# Finding the biaxial strain in the (0001) plane at which In2CS (P3m1) reaches a target density

In this protocol the biaxial strain in the (0001) plane is varied until the density of In2CS (P3m1), calculated with PBE+D3(BJ) in CP2K 2026.2, matches 5.39 g/cm³ within 0.01 g/cm³. Within the present set of calculations, the setting can take only the values -1, 0, +1 and +2 %, and values in between are not accessible.

A first calculation at +1 % gives a value of 5.31 g/cm³. As the current result is too low and stretching a crystal usually lowers its density, the search continues on the side this indicates, with 0 %. That run gives 5.39 g/cm³. That is close enough to the target, so the search stops at this point, having taken two runs.